# Finding the share of Te replaced by Se that gives ZnCd3Te4 (P-43m) a set density

VASP calculations with LDA guide the search. The target is a density of 5.92 g/cm³ for ZnCd3Te4 (P-43m), within 0.01 g/cm³. We vary the share of Te replaced by Se. We restrict the search to the settings we can compute, which are 0, 25, 50, 75 and 100 %.

The first run, at 25 %, gives 5.97 g/cm³.

The result lies too high. A single run cannot show the trend. We test 0 % and get 6.01 g/cm³.

The linear estimate from the last two runs is about 56 %. The nearest setting we can use is 50 %. The result is 5.92 g/cm³.

The result is within the tolerance, so no further run is needed.